I searched for the shear strain between [001] and [110] that gives Al4Ni3Pt (P4/mmm) a mean nearest-neighbour distance of 2.47 Å, accepting a deviation of 0.01 Å. All runs used PET-MAD-S 1.6 with UPET 0.3.1. Runs are possible at 0, +1.8, +3.6 and +5.4 % and at no other settings.

At 0 %, the calculation gives 2.51 Å.

Since the starting point was an extreme setting and the result was too high, the search can only move in one direction. The next candidate is +3.6 %, and it yields 2.47 Å. That is close enough to the target of 2.47 Å, and the search concludes after two runs.